Of 11 crystals that contain silicon, one is sought whose density comes to 6.5 g/cm³, within 0.2 g/cm³. Each candidate is calculated in turn with PET-OMat-S in UPET 0.3.1. For each candidate, the mean atomic mass is already available:

```
candidate    structure  mean atomic mass (u)
Si3GeO8             C2                  23.7
Mn4Fe7RhSi4      P-43m                  51.6
FeSi2           I4/mcm                  37.3
ZrSiSe4          P-4m2                  72.5
La2CoSiO6       P4/mmm                  46.1
Nb2Cr2SiC3        P3m1                  44.2
Hf2SiC3             Cm                  70.2
Ni3IrSi3Ge          Pm                  65.6
Co2NiSi        Heusler                  51.2
ZrTiSiGe          P2_1                  60.0
WSiGe           P4/nmm                  94.9
```

The search is guided by a trend seen in earlier results for crystals that contain silicon: where the mean atomic mass is higher, the density is mostly higher as well.

Starting with Mn4Fe7RhSi4, the result is 7.7 g/cm³. This is too high, so the next candidate has a lower mean atomic mass: Nb2Cr2SiC3, at 44.2 u. It gives 6.5 g/cm³. The result lies within the tolerance, so this crystal is the one sought. The search took two runs.